## Screening crystals that contain cadmium for a given value of effective electron mass

The task is to find, among 10 crystals that contain cadmium, a crystal whose effective electron mass lies within 0.01 mₑ of 0.42 mₑ. Candidates are calculated one after the other with PBE in SIESTA 5.4.2. Earlier calculations provide the band gap for every candidate, as listed in the table.

```
candidate     structure  band gap (eV)
Mg3Cd2O5         I4/mmm          0.805
Li4Cd2GeSnS8         Pm          2.006
ZnAl3GaCdO8         P-1          1.891
MgCd2HgTe4           Cm          0.775
Zn4CdS5             R3m          1.723
GaInCdSe4           I-4          1.096
Y2CdS4            I-42d          1.682
K3Cd2Cl7         I4/mmm          2.459
CdAgPO4            Cmcm          0.979
Mg2Zn3CdO6           R3          1.303
```

For crystals that contain cadmium, earlier results indicate that the band gap and the effective electron mass tend to rise together: a larger band gap mostly means a larger effective electron mass. The choice of candidates follows this.

The first candidate is Mg3Cd2O5, and its effective electron mass comes out as 0.21 mₑ. This is too low, so a crystal with a larger band gap is next: ZnAl3GaCdO8, whose band gap is 1.891 eV. It gives 0.28 mₑ. The result lies below the target. The next candidate therefore has a larger band gap: K3Cd2Cl7, at 2.459 eV, which gives 0.43 mₑ. This is the crystal sought, since its result meets the target of 0.42 mₑ.